Find, among 13 crystals that contain vanadium, one with a formation energy of -0.43 eV/atom within 0.04 eV/atom. Each candidate is calculated in turn with PET-MAD-S 1.6 in UPET.

From earlier calculations, the candidates have the following values of mean nearest-neighbour distance.

<table>
<tr><th>candidate</th><th>structure</th><th>mean nearest-neighbour distance (Å)</th></tr>
<tr><td>NbV2CN2</td><td>Amm2</td><td>2.043</td></tr>
<tr><td>HfVRe</td><td>Imma</td><td>2.735</td></tr>
<tr><td>VBe2</td><td>P6_3/mmc</td><td>2.268</td></tr>
<tr><td>Ti2VCN2</td><td>Imm2</td><td>2.090</td></tr>
<tr><td>VC</td><td>P6_3/mmc</td><td>1.987</td></tr>
<tr><td>VWCN</td><td>Pmn2_1</td><td>2.132</td></tr>
<tr><td>HfTaVC3</td><td>C2/c</td><td>2.154</td></tr>
<tr><td>VAl5</td><td>R-3c</td><td>2.696</td></tr>
<tr><td>TiVSi2</td><td>R-3m</td><td>2.455</td></tr>
<tr><td>HfTaV4</td><td>R-3m</td><td>2.662</td></tr>
<tr><td>TaNbVN3</td><td>P-6</td><td>2.063</td></tr>
<tr><td>V3Sn</td><td>Pm-3n</td><td>2.537</td></tr>
<tr><td>V2H</td><td>C222</td><td>1.774</td></tr>
</table>

Earlier results for crystals that contain vanadium show mean nearest-neighbour distance and formation energy mostly rising together: a larger mean nearest-neighbour distance, a higher formation energy. The next candidate is chosen accordingly. We start with Ti2VCN2: -1.47 eV/atom. Too low, so the next pick has a larger mean nearest-neighbour distance: HfVRe, 2.735 Å, giving -0.41 eV/atom. The search ends here: this crystal is the one sought, after two runs.